The question is which of 11 crystals that contain fluorine has a density of 2.44 g/cm³, within 0.10 g/cm³. The density is calculated for one candidate at a time with PBEsol in VASP 6.6.1. Each candidate's mean atomic mass, known beforehand, appears in the table below.

```
candidate         structure  mean atomic mass (u)
Al2TlAgF8            I4/mmm                  43.2
NaO3F                 P2_13                  18.0
Sr2SbF               P4/mmm                  79.0
Rb2LiRhF6             P-3m1                  39.5
RbCuF3     cubic perovskite                  41.2
AlCuF4                 Cmmm                  27.8
Rb3NaF4               Pm-3m                  44.4
Ba2FeNiF8                Cm                  45.1
LiVF4                I4_1md                  22.3
NaPF4                  Cmcm                  21.7
RbY2AgF8             P2_1/m                  43.6
```

The choice draws on earlier results for crystals that contain fluorine: those with a higher mean atomic mass mostly show a higher density.

The first candidate is Sr2SbF, with a density of 4.57 g/cm³.

This is too high, so a crystal with a lower mean atomic mass is next: Rb3NaF4, with 44.4 u. It gives 3.62 g/cm³.

Too high. Next comes AlCuF4, whose mean atomic mass is lower, at 27.8 u, and its result is 3.84 g/cm³.

With AlCuF4, the result moves away from the target, so the mean atomic mass cannot be all that matters. The search proceeds. With the result too high, NaO3F is chosen for its lower mean atomic mass of 18.0 u. It yields 2.50 g/cm³.

Thus the crystal being looked for is found after four runs.